Calculations with VASP at the r2SCAN level were used to find the pressure for which the lattice parameter b of HfSn3O8 (Cmmm) lies within 0.0030 Å of 10.0979 Å. Only a fixed set of settings could be run, namely 0, 1.5, 3 and 4.5 GPa.

The first run, at 0 GPa, gave 10.1387 Å. It is known that pressure usually shortens the lattice parameters. Because the current value was too high, this pointed to 3 GPa as the next setting, and the run there gave 10.0972 Å. With this value inside the tolerance, I ended the search, having made two runs.